## Dependence of the volume per atom of Ni3P2O8 (P2_1/c) on the pressure

At which pressure does the volume per atom of Ni3P2O8 (P2_1/c) come to 10.4 Å³, within 0.1 Å³? I answered this with calculations using SevenNet-l3i5 in SevenNet. Only 0, 3, 6 and 9 GPa can be used as settings.

A first run at 0 GPa results in 11.0 Å³.

I found the value to be too high. As pressure lowers the volume per atom, the next setting to try was 6 GPa, and it gave 10.4 Å³. That is close enough to the target of 10.4 Å³, and no further runs were needed.